Solution: tuning the mean nearest-neighbour distance of RbBr (rock salt) through the share of Rb replaced by Ag

The task is to find the share of Rb replaced by Ag that brings the mean nearest-neighbour distance of RbBr (rock salt) to 3.403 Å within 0.030 Å. I use PBEsol in Quantum ESPRESSO 7.5 for each run. Only the following settings can be computed: 0, 25, 50, 75 and 100 %.

My first calculation is at 25 %, and the result is 3.281 Å. Since the result is too low and a single run shows no direction, I add a run at 0 %. It yields 3.421 Å. I am now within the tolerance of the target and stop after two runs. If I interpolate between the runs, the value 3.403 Å falls at about 3.2 %.